Goal: an in-plane stress of -0.59 GPa (within 0.10 GPa) for Ti3Te4 (C2/m), reached by changing the biaxial strain in the (001) plane. Calculations were done with PBE in VASP. Only the settings -1, -0.5, +0.5 and +1 % were available for the runs.

The search began at +0.5 %. The result was 0.56 GPa.
Because more stretching needs more tensile stress and the last result was too high, the next setting followed directly: -1 %. Its run gave -1.24 GPa.
The last two runs, joined by a straight line, pointed to about -0.46 %. The next run was at -0.5 %, the nearest available setting, and gave -0.60 GPa.
This was within the tolerance, so the search ended after three runs.

The table below lists every run in the order it was carried out.

```
strain (%)  in-plane stress (GPa)
0.5                          0.56
-1                          -1.24
-0.5                        -0.60
```